Which of 14 crystals that contain phosphorus has a minimum direct gap of 3.13 eV, within 0.10 eV? The minimum direct gap is calculated for one candidate at a time. The calculations use PBE0@PBE in GPAW. These calculations used fixed structures. They had been relaxed earlier with PBE. For each candidate, the mean atomic mass is known in advance. It is shown below.

| candidate | mean atomic mass (u) |
|---|---|
| Al4Ga2Sb4AsP (P3m1) | 70.03 |
| GaIn2P3 (Cmc2_1) | 65.38 |
| InP (R-3m) | 72.90 |
| Al3SbP2 (Cc) | 44.11 |
| Ga4P3N (P-4m2) | 48.23 |
| Cd4PTe2Br (Pmm2) | 101.96 |
| BP (wurtzite) | 20.89 |
| B4SbAs2P (Pmm2) | 43.23 |
| NaLiNbPS6 (R3) | 34.62 |
| AlGa4InP6 (P3m1) | 50.54 |
| AlGa2P3 (I-4m2) | 43.23 |
| GaPO4 (P3_121) | 27.45 |
| K3P (P6_3/mmc) | 37.07 |
| Al4AsP3 (Cm) | 34.47 |

For crystals that contain phosphorus, earlier results link two properties. When the mean atomic mass is higher, the minimum direct gap is mostly smaller. The search follows this trend.

The first calculation is for B4SbAs2P. It gives a minimum direct gap of 2.10 eV. The result is below the target. A crystal with a lower mean atomic mass is needed. GaPO4 has a mean atomic mass of 27.45 u, and it gives 7.24 eV. Draw a straight line through the last two results. It reaches the target near a mean atomic mass of 40.07 u. The closest remaining candidate is K3P, with 37.07 u. Its result is 1.43 eV. Use a straight line through the two latest results. It suggests a mean atomic mass of about 34.26 u. The nearest candidate left is Al4AsP3, at 34.47 u. It gives 3.09 eV. That is close enough to 3.13 eV. So this crystal is the answer. It took four runs.